# Finding a target net spin moment per atom among films with (010) faces

Among 12 films with (010) faces, which one has a net spin moment per atom of 0.560 μB (within 0.080 μB)? We compute candidates singly with PBEsol in the unnamed plane-wave code.

Earlier calculations give the mean nearest-neighbour distance of each candidate, as the following table lists.

```
candidate        crystal structure                     film  mean nearest-neighbour distance (Å)
Ba3IrSO5(010)                    –   12 Å, S at the surface                                 2.15
Ti2Ru2SeO7(010)                  –  13 Å, Se at the surface                                 1.94
CoCuAg2(010)                  C2/m                    6.7 Å                                 2.49
Fe5CoNi2(010)                 Cmm2                    5.8 Å                                 2.40
TiRuO4(010)                      –   13 Å, O at the surface                                 1.90
Na2MnCl4(010)                 Pbam                   11.8 Å                                 2.54
Zr2Ti2VN5(010)                Imm2                    6.5 Å                                 2.08
Mn3As2(010)                   C2/m                    6.9 Å                                 2.39
MnW(010)                      Cmm2                    6.4 Å                                 2.50
ScMnNi2P2(010)              Pmc2_1                   20.6 Å                                 2.32
NbVO4(010)                  P2_1/c                    7.1 Å                                 1.88
Fe6Co5Ni(010)                 Cmmm                   17.8 Å                                 2.40
```

For films with (010) faces, earlier results link a larger mean nearest-neighbour distance mostly to a larger net spin moment per atom. We pick candidates with this in mind. A first calculation for Ti2Ru2SeO7(010) yields 0.118 μB. The value lies below the target, so the next candidate has a larger mean nearest-neighbour distance: Zr2Ti2VN5(010) at 2.08 Å, giving 0.000 μB. The result for Zr2Ti2VN5(010) moves away from the target, against the rule of thumb, so the mean nearest-neighbour distance is not all that counts. The search continues. We need a larger mean nearest-neighbour distance and take ScMnNi2P2(010), with 2.32 Å. It returns 0.517 μB. That matches the target 0.560 μB within the tolerance, and the search stops at this crystal after three runs.